Among 9 crystals that contain cobalt, you look for an elastic constant C44 of 28.46 GPa, with a tolerance of 4.00 GPa. The calculations run one by one in UPET with PET-OMat-S. For each candidate we already know the volume per atom from previous calculations, as the table shows.

| candidate | structure | volume per atom (Å³) |
|---|---|---|
| Co7Cu | P4/mmm | 10.98 |
| TiCoCu2 | P4mm | 12.65 |
| Co2NiTe4 | spinel | 21.21 |
| Co2AuSn | P4/mmm | 14.69 |
| CoIr2Si6 | I4/mmm | 14.70 |
| MnCo8Ni | P3m1 | 10.75 |
| TiAl2Co3 | P-3m1 | 12.08 |
| CrCoO3 | R32 | 9.43 |
| CoNi2 | P-3m1 | 10.78 |

Earlier results for crystals that contain cobalt show that a larger volume per atom mostly goes with a lower elastic constant C44. We use this to choose the next candidate.

First you compute Co2AuSn and get 88.37 GPa. The value is too high. Next is Co2NiTe4, whose volume per atom of 21.21 Å³ is larger, and the result is 27.53 GPa. The value is close enough to 28.46 GPa, so this crystal is the answer.